## The defect formation energy of gallium vacancies and the search for a prescribed value

A defect formation energy of 1.138 eV, within 0.060 eV, is to be found among 10 gallium vacancies. Calculations with MACE-MPA-0+D3(BJ) in MACE are carried out for one candidate at a time. The outward shift of the neighbours of each candidate is known from earlier calculations and is listed in the table below.

| candidate | crystal structure | defect | mean outward shift of neighbours (Å) |
|---|---|---|---|
| Ga5As3N2 | Imm2 | Ga vacancy (next to 4 As), cell of 29 atoms | -0.33 |
| AlGa2In3As6 | Cm | Ga vacancy (site 2 of 2), cell of 35 atoms | -0.28 |
| NbGaSe2S2 | Pm | Ga vacancy, cell of 23 atoms | -0.22 |
| GaIn3Se4 | P3m1 | Ga vacancy, cell of 31 atoms | -0.54 |
| Ga4TeSeS2 | – | Ga vacancy (next to 1 Ga, 2 S and 1 Te), sheet, cell of 31 atoms | -0.30 |
| GaInP2 | Cm | Ga vacancy (site 1 of 3), cell of 35 atoms | -0.11 |
| GaSe | P-6m2 | Ga vacancy (site 2 of 2), cell of 31 atoms | -0.56 |
| Ga6PN5 | Cm | Ga vacancy (site 2 of 6), cell of 23 atoms | 0.22 |
| Ga4InSb5 | R3m | Ga vacancy (site 4 of 4), cell of 29 atoms | -0.50 |
| Al2Ga2BP5 | R3m | Ga vacancy (site 1 of 2), cell of 29 atoms | -0.26 |

In earlier results for gallium vacancies, the defect formation energy mostly rises with the outward shift of the neighbours, a larger outward shift of the neighbours going with a higher defect formation energy. This trend guides the selection.

For the first candidate, the Ga vacancy in Ga5As3N2, the calculation gives 1.577 eV. A crystal with a smaller outward shift of the neighbours is needed because the last value is too high. The choice falls on the Ga vacancy in Ga4InSb5 (outward shift of the neighbours -0.50 Å), which gives 1.145 eV. This crystal meets the target of 1.138 eV within the tolerance and is thus the one that was sought. The search required two runs.